To find a maximum zone-centre phonon frequency without LO shift of 671.05 cm⁻¹ within 5.00 cm⁻¹ among 10 crystals of space group P312 that contain oxygen, we calculated the candidates one at a time with PBEsol in the unnamed plane-wave code. Earlier calculations give the bulk modulus of each candidate, listed below.

```
candidate  bulk modulus (GPa)
SrMnTeO6                  106
GaBiTeO6                  144
BaBiAsO6                   91
SrMnSeO6                  116
SrReTeO6                   89
SrBiSbO6                   87
CaBiAsO6                  102
SrMnSO6                   129
SrMnWO6                   107
SrPtTeO6                  104
```

The choice is guided by earlier results for crystals of space group P312 that contain oxygen, where the maximum zone-centre phonon frequency without LO shift is mostly higher when the bulk modulus is higher. First up is CaBiAsO6. Its maximum zone-centre phonon frequency without LO shift comes out at 639.09 cm⁻¹. Too low. We move to a higher bulk modulus and try SrMnSeO6 (116 GPa), which gives 699.38 cm⁻¹. A linear estimate from the last two results points to a bulk modulus of about 109 GPa. The closest remaining candidate is SrMnWO6, at 107 GPa, and it gives 784.58 cm⁻¹. The rule of thumb fails for SrMnWO6, whose result is further from the target. So the bulk modulus alone isn't enough, and the search continues. Since that is too high, we pick SrPtTeO6, whose bulk modulus is lower at 104 GPa. Its result is 656.60 cm⁻¹. The result is below the target, so the next candidate should have a higher bulk modulus. SrMnTeO6, with 106 GPa, comes out at 671.67 cm⁻¹. So this is the crystal we were looking for.